Which of 9 crystals of space group Cmmm has a volume per atom of 11.847 Å³, within 0.100 Å³? To find out, we calculate the volume per atom with PET-OMat-S in UPET for one candidate after another.

The following table lists the known mean atomic mass of each candidate.

```
candidate  mean atomic mass (u)
RhRu                      102.0
GeSn3O8                    46.4
CuIr                      127.9
VW                        117.4
MnFe2Ni9                   57.9
GdGa2Cu                    90.1
MgTa2O6                    53.6
CrMo                       74.0
WMoSi2Ge2                  80.2
```

Earlier results for crystals of space group Cmmm show that those with a higher mean atomic mass mostly have a larger volume per atom. This guides the choice of the next candidate.

1. We start with RhRu. Its volume per atom is 14.353 Å³.
2. Since the result exceeds the target, the next choice is CrMo, whose mean atomic mass of 74.0 u is lower. It yields 13.819 Å³.
3. The value is too high, which points to a lower mean atomic mass. The next choice, GeSn3O8 at 46.4 u, yields 11.882 Å³.

This crystal is the one the search was for. It took three runs to find it.